ReMoSe2S2 (P-6m2): setting the density of states near the Fermi level by biaxial strain in the (0001) plane

Target: a density of states near the Fermi level of 0.59 states/eV per atom for ReMoSe2S2 (P-6m2), within 0.01 states/eV per atom. The setting varied is biaxial strain in the (0001) plane, and each run uses r2SCAN+rVV10 in VASP 6.6.1. The crystal structures had been relaxed beforehand with r2SCAN+D3(BJ). Runs can be performed only at 0, +0.5, +1 and +1.5 %.

First run: 0.46 states/eV per atom at 0 %. Too low at the first, end-of-range setting. That leaves settings on one side only. The next, +0.5 %, gives 0.50 states/eV per atom. A straight line through the last two runs reaches the target at about +1.63 %. The nearest available setting is +1.5 %, which gives 0.59 states/eV per atom. With 0.59 states/eV per atom at +1.5 %, the target of 0.59 states/eV per atom is reached after three runs.